Which of 10 crystals of space group P3m1 that contain sulfur has a minimum direct gap of 0.87 eV, within 0.03 eV? Candidates are calculated one at a time with PBE+D3(BJ) in VASP. The following volumes per atom come from earlier calculations on the candidates.

<table>
<tr><th>candidate</th><th>volume per atom (Å³)</th></tr>
<tr><td>Hf3Se5S</td><td>23.761</td></tr>
<tr><td>Zn4TeSe2S</td><td>23.175</td></tr>
<tr><td>Al3Ga5S8</td><td>21.353</td></tr>
<tr><td>WMo3TeS7</td><td>18.061</td></tr>
<tr><td>PtSn2Se2S4</td><td>21.737</td></tr>
<tr><td>ZrSn3SeS7</td><td>22.785</td></tr>
<tr><td>Sn3Se4S2</td><td>24.536</td></tr>
<tr><td>ZnPbSeS</td><td>25.233</td></tr>
<tr><td>ZrPtS4</td><td>20.362</td></tr>
<tr><td>Ga2In6Se5S3</td><td>26.858</td></tr>
</table>

Among crystals of space group P3m1 that contain sulfur, earlier results show that a larger volume per atom mostly goes with a smaller minimum direct gap. This guides the choice of candidates. Run 1: Ga2In6Se5S3, giving 0.46 eV. Next, with a smaller volume per atom: Sn3Se4S2 (24.536 Å³), giving 0.88 eV. This crystal is the match, found after two runs.